So here's the problem: for ScInAsCl (R3m), what pressure gives a volume per atom of 25.90 Å³, to within 0.30 Å³? We'll work it out with rev-vdW-DF2 calculations in VASP. We can only run the calculation at a fixed set of settings, namely 0, 2, 4 and 8 GPa.

Our first setting is 2 GPa, and it gives 27.26 Å³. The current value is too high. It is known that pressure lowers the volume per atom. Following that, the next setting is 4 GPa, with a result of 25.69 Å³. Since this is within the tolerance of the target value, there is no need for another run. An interpolation between the runs puts an exact 25.90 Å³ at roughly 3.73 GPa.